## Searching among crystals of space group R3m for a chosen mean nearest-neighbour distance

This section asks which of 11 crystals of space group R3m reaches a mean nearest-neighbour distance of 2.030 Å, to within 0.030 Å. Candidates are calculated one by one with r2SCAN+rVV10 in VASP 6.6.1. The mean atomic mass of each candidate is already known and listed below.

| candidate | mean atomic mass (u) |
|---|---|
| MgHgS2 | 72 |
| Si2GeC2 | 31 |
| Mo4TeS7 | 61 |
| InGeSbTe4 | 117 |
| NbSnPbC | 108 |
| TaSnPbC | 130 |
| Mo3N2 | 63 |
| Hg4SnTeS4 | 118 |
| Al4InSb5 | 83 |
| ScInN2 | 47 |
| Ge3Bi2Te4Se2 | 119 |

Earlier results for crystals of space group R3m show that those with a higher mean atomic mass mostly have a larger mean nearest-neighbour distance. This guides the choice of candidates.

The first candidate, Mo4TeS7, gives 2.431 Å.

Since the result lies above the target, a crystal with a lower mean atomic mass is taken next: Si2GeC2, at 31 u, which gives 1.951 Å.

A straight line through the last two points indicates a mean atomic mass of about 36 u, and ScInN2, whose mean atomic mass of 47 u is the nearest among the rest, returns 2.113 Å.

The search closes here without a result. The rule that guided it, applied to the values obtained, calls for a mean atomic mass from 31 u to 47 u. No untried candidate lies in that range. Of the crystals computed, Si2GeC2 came closest, with 1.951 Å.